## Reaching a target formation energy in AlGaIn2As4 (P-42m) by varying the share of As replaced by P

Goal: a formation energy of -0.321 eV/atom for AlGaIn2As4 (P-42m), within 0.003 eV/atom, by choosing the share of As replaced by P. Method: LDA, run in CP2K 2026.2. Runs are available only at 0, 25, 50, 75 and 100 %.

The first run, at 75 %, gives -0.337 eV/atom. We are below the target. To learn the direction, a second run is needed. At 50 % it gives -0.319 eV/atom. The result is close enough to -0.321 eV/atom. The search is complete after two runs.